At what biaxial strain in the (001) plane does the strain normal to the plane of Y3TaO7 (Cmcm) come to 0.761 %, within 0.100 %? This is settled by calculations with VASP using PBE. Because runs can be performed only at -2, -1, +1 and +2 %, the discussion that follows is confined to these settings.

A calculation at −2 % provides the starting value of 1.473 %. The result so far was too high, and since a crystal that is stretched in a plane usually gets thinner across it, the next run used +1 %, which gave −0.672 %. On a linear estimate the target lies at about −1.0 %, and at −1 %, the nearest setting available, one obtains 0.716 %. This value is within the tolerance of the target, so no further runs were needed, and the search was complete after three runs.